Which of 11 crystals of space group P-3m1 that contain oxygen has a shear modulus of 39.62 GPa, within 3.00 GPa? To answer this, the shear modulus is calculated candidate by candidate at the PET-OMAD-S level using UPET 0.3.1. The table below gives the mean nearest-neighbour distance of each candidate, taken from previous calculations.

```
candidate,mean nearest-neighbour distance (Å)
Ti3Mo3C2O4,2.1587
ReW2O9,1.8782
BaSrO2,2.6276
Sr2CaO3,2.4884
Ag2W3O9,2.0411
La2SO2,2.5152
W2MoO9,1.8994
WMo2O9,1.8970
W2TeO9,1.8988
K2W3O9,2.0486
Bi2SO2,2.4471
```

Earlier results for crystals of space group P-3m1 that contain oxygen indicate that those with a larger mean nearest-neighbour distance mostly have a lower shear modulus, and this trend guides the choice of candidates.

The first candidate, Sr2CaO3, gives a shear modulus of 60.31 GPa. With the value too high, a larger mean nearest-neighbour distance is sought, and BaSrO2 (2.6276 Å) is selected. It returns 34.30 GPa. A straight line through the last two results places the target at a mean nearest-neighbour distance of about 2.5991 Å. Of the remaining candidates, La2SO2 (2.5152 Å) comes closest and gives 41.68 GPa. As this matches the target within the tolerance, the crystal sought has been found and the search terminates.